### Finding the strain along the line at right angles to a shortest lattice vector under uniaxial stress that gives ZrSn3S8 (single layer) a chosen minimum direct gap

The task is to find the strain along the line at right angles to a shortest lattice vector under uniaxial stress at which ZrSn3S8 (single layer) has a minimum direct gap of 1.21 eV, to within 0.01 eV. The calculations use PBE in GPAW with local orbitals. Only the following settings are available for runs: -1.5, -0.75, 0, +0.75 and +1.5 %.

The run at 0 % comes first and gives 1.17 eV. The first value lies below the target. To learn which way to move, we add a run at +0.75 %, giving 1.15 eV. A straight line through the last two runs reaches the target at about -1.50 %. The nearest available setting is -1.5 %, which gives 1.23 eV. Drawing a straight line through the last two results, we expect the target near -0.94 %. We run at -0.75 %, the closest setting available, and obtain 1.20 eV. This result is close enough to the target of 1.21 eV, and we stop here after four runs.